# Finding the biaxial strain in the (100) plane that gives GdTaO4 (P2/c) the wanted density

What we want is the biaxial strain in the (100) plane at which GdTaO4 (P2/c) has a density of 8.248 g/cm³, give or take 0.020 g/cm³. To find it, we run SevenNet-l3i5 calculations in SevenNet 0.13.0. Before guessing, remember that the setting can only be 0, +1.5, +3 and +4.5 %, because those are the runs we are able to do.

We start at 0 % and get 8.576 g/cm³.

Here is the reasoning. The value is too high, and stretching a crystal usually lowers its density. Following that, we pick +1.5 % and get 8.411 g/cm³.

Drawing a straight line through these two points, the target falls at roughly +3.0 %. We go to +3 %, the closest setting we can use, and get 8.251 g/cm³.

Here the result is inside the tolerance, and the search is done after three runs.